# Finding the biaxial strain in the (001) plane at which OsSbSe (P2_1/c) has a desired density

The aim was to find the biaxial strain in the (001) plane at which OsSbSe (P2_1/c) attained a density of 10.55 g/cm³ within 0.02 g/cm³. Calculations were performed with PBEsol in VASP. Only the settings 0, +0.8, +1.6 and +2.4 % were available for the calculations.

The first run, at 0 %, gave 10.91 g/cm³. Because stretching a crystal usually lowers its density and the last result was too high, the search proceeded to +1.6 %. This run gave 10.66 g/cm³. A straight line through the last two runs reached the target at about +2.30 %. The nearest available setting, +2.4 %, gave 10.54 g/cm³. The result was accordingly accepted as matching the target of 10.55 g/cm³, and the search was stopped.